**Solution: the biaxial strain in the (10-10) plane needed for a given density of WSiC2 (P6_3mc)**

Problem: find the biaxial strain in the (10-10) plane for which the density of WSiC2 (P6_3mc) is 8.908 g/cm³, within 0.020 g/cm³. Method: calculations with PET-MAD-S 1.6, carried out in UPET 0.3.1. Calculations can only be carried out at the following settings: -3.6, -2.4, -1.2 and 0 %.

The first run, at -1.2 %, gives 8.700 g/cm³. It is known that stretching a crystal usually lowers its density. Since the value so far is too low, this points the search toward -2.4 %, and that setting gives 8.816 g/cm³.

From a straight line through the two latest points, the target should be near -3.4 %. At -3.6 %, the nearest possible setting, we get 8.917 g/cm³. The search is therefore complete after three runs, with the result within the tolerance.